**Tuning the shear modulus of CdO (rock salt) by share of Cd replaced by Co**

The aim was to find the share of Cd replaced by Co at which the shear modulus of CdO (rock salt) reached 39.3 GPa, within 2.0 GPa. This was done with PBEsol calculations in VASP 6.6.1. The calculations were restricted to the settings 0, 25, 50 and 75 %, and no other values were accessible.

Starting at 25 %, the first result was 43.8 GPa. The value lay above the target, but one run did not indicate the direction of change. A second run at 75 % gave 18.3 GPa. With the target between the results at 25 % and 75 %, the next run was placed at 50 % and gave 38.2 GPa. That value was close enough to 39.3 GPa, and no further runs were made. In total the search took three runs.

For reference, the runs were gathered in the following table in chronological order.

| share replaced (%) | shear modulus (GPa) |
|---|---|
| 25 | 43.8 |
| 75 | 18.3 |
| 50 | 38.2 |